## Biaxial strain in the (001) plane and the volume per atom of CsPbI3 (P4/mbm)

The task is to find the biaxial strain in the (001) plane at which the volume per atom of CsPbI3 (P4/mbm) reaches 43.7 Å³, within 0.2 Å³. PBEsol calculations in Quantum ESPRESSO provide the answer. We can run calculations only at -4.5, -3, -1.5 and 0 %.

The search begins at 0 %, which gives 47.0 Å³.

The current result is too high, and stretching a crystal usually gives it more volume. The search therefore tries -1.5 % next and obtains 45.9 Å³.

The linear estimate from the last two runs puts the target near -4.5 %. We run the closest setting, -4.5 %, and get 43.7 Å³.

This lies within the tolerance around the target of 43.7 Å³, so the search stops after three runs.